### Finding a crystal with a chosen ionisation energy among films with (010) faces

Goal: an ionisation energy of 4.977 eV, within 0.070 eV, among 12 films with (010) faces. Method: PBEsol in GPAW, applied to one candidate after another. The mean nearest-neighbour distance of every candidate is known from earlier calculations. Here they are.

| candidate | crystal structure | film | mean nearest-neighbour distance (Å) |
|---|---|---|---|
| Al4AsP3(010) | Cm | 7.8 Å | 2.3516 |
| Nb2O5(010) | Pmmn | 6.4 Å | 1.8511 |
| AlGa2Sb2As(010) | Imm2 | 4.2 Å | 2.5200 |
| CuAgSnSe3(010) | Cm | 4.1 Å | 2.3981 |
| BaGa2As2(010) | P2_1/c | 4.9 Å | 2.5585 |
| Ge2SnSe3(010) | Cm | 6.0 Å | 2.5284 |
| YTlBr4(010) | Cmmm | 5.2 Å | 2.8427 |
| Ga2Se3(010) | Cc | 17.5 Å | 2.3858 |
| Ga2In2SbAs3(010) | Cm | 6.3 Å | 2.5347 |
| GaAgSeS(010) | Cc | 4.1 Å | 2.3519 |
| Pb2O3(010) | Cmcm | 22.2 Å | 2.2288 |
| SnPb2TeSe2(010) | Imm2 | 12.4 Å | 2.8814 |

Earlier results for films with (010) faces show a trend. Those with a larger mean nearest-neighbour distance mostly have a lower ionisation energy. We use this to guide the choice. We start with SnPb2TeSe2(010). The result is 4.277 eV. We are below the target. We pick a crystal with a smaller mean nearest-neighbour distance. That is BaGa2As2(010), with 2.5585 Å, and it gives 3.494 eV. BaGa2As2(010) did not behave as the rule of thumb predicts. Its result is further from the target. The mean nearest-neighbour distance is only part of the picture. We are below the target. We pick a crystal with a smaller mean nearest-neighbour distance. That is Pb2O3(010), with 2.2288 Å, and it gives 5.273 eV. The linear estimate from the last two results is a mean nearest-neighbour distance of about 2.2837 Å. Among the remaining candidates, Al4AsP3(010) is nearest, with 2.3516 Å. The result is 5.679 eV. The rule of thumb does not hold for Al4AsP3(010). Its result moved away from the target. Clearly, the mean nearest-neighbour distance is not the only factor. We are above the target. We pick a crystal with a larger mean nearest-neighbour distance. That is Ge2SnSe3(010), with 2.5284 Å, and it gives 4.653 eV. Linear estimate from the last two results: mean nearest-neighbour distance about 2.4726 Å. Closest remaining candidate AlGa2Sb2As(010) (2.5200 Å) gives 4.963 eV. This crystal is the one sought. The search took six runs.